# Searching crystals that contain aluminium for a chosen formation energy

This example shows how to search 11 crystals that contain aluminium for a formation energy of -0.6089 eV/atom, to within 0.0800 eV/atom, by calculating the formation energy of one candidate at a time with PBEsol in VASP 6.6.1.

The table below lists the volume per atom of each candidate, taken from earlier calculations.

```
candidate      structure  volume per atom (Å³)
Al5Ga2In3As10         Pm                24.371
Zn3AlGaN4             Cc                14.191
Ti2AlAs3           P-6m2                17.377
Al4NiPtRu2        P4/mmm                13.079
BeAl2SiN4          I-42m                 9.434
Al3CoNiCu           P4mm                11.955
Hf3AlC2         P6_3/mmc                14.970
Al2GaInO6          P-3m1                10.258
Y2Al3BN6              Cm                11.646
AlGaO3               R-3                 9.139
InAlN2            Pmc2_1                12.754
```

In earlier results for crystals that contain aluminium, the volume per atom and the formation energy mostly rise together, with a larger volume per atom going with a higher formation energy. This tells us which candidate to pick.

1. We start with Al5Ga2In3As10, whose formation energy comes out as -0.3206 eV/atom.
2. That is too high, so we pick a crystal with a smaller volume per atom: Ti2AlAs3, whose volume per atom is 17.377 Å³. It gives -0.6158 eV/atom.

The result is near enough to -0.6089 eV/atom, and this crystal is the one we wanted.